Among 12 crystals that contain magnesium, the workflow seeks one with a longitudinal speed of sound within 0.1 km/s of 3.7 km/s, calculating the longitudinal speed of sound with MACE-MPA-0 in MACE 0.3.16 for one candidate at a time.

The mean atomic mass of each candidate is already known:

```
candidate	structure	mean atomic mass (u)
Mg2Cd6Se5S3	Cm	75.88
Mg4TeS3	Pm	40.12
Mg2GeSn2O8	C2/m	37.43
Mg4SiGe3N8	P1	28.45
Mg3FeS8	R-3	32.10
Mg2Zn2TeS3	Amm2	50.39
Mg4HfSnO8	C2/m	37.32
MgZrN2	P3m1	35.89
Mg3ZnGe4O12	C2	31.04
MgZr4O8	R-3m	39.78
Mg6ZnS7	R-3m	31.12
Mg3Si2GeP3N3	P31m	28.05
```

For crystals that contain magnesium, the longitudinal speed of sound is mostly lower where the mean atomic mass is higher, according to earlier results. The next candidate is chosen on this basis.

Run 1: Mg3FeS8, giving 6.4 km/s. This is too high, so the next candidate has a higher mean atomic mass: Mg2Cd6Se5S3, with 75.88 u. It gives 3.7 km/s. This is the crystal being looked for. The search ends after two runs.